### Locating the share of Pb replaced by Mg at which PbSe (rock salt) reaches a target lattice parameter a

This section describes a search: at which share of Pb replaced by Mg does the lattice parameter a of PbSe (rock salt) come to 5.8372 Å, within 0.0300 Å? The calculations were done with PBEsol, using Quantum ESPRESSO. Only the settings 0, 25, 50, 75 and 100 % can be computed, and the search is restricted to these values.

At 100 %, the first calculation gives 5.4501 Å. Because the first run already sat at the end of the range and came out too low, every remaining setting lies on one side of it. We therefore continued with 50 % and obtained 5.8455 Å. This is within the tolerance, so the search ends here.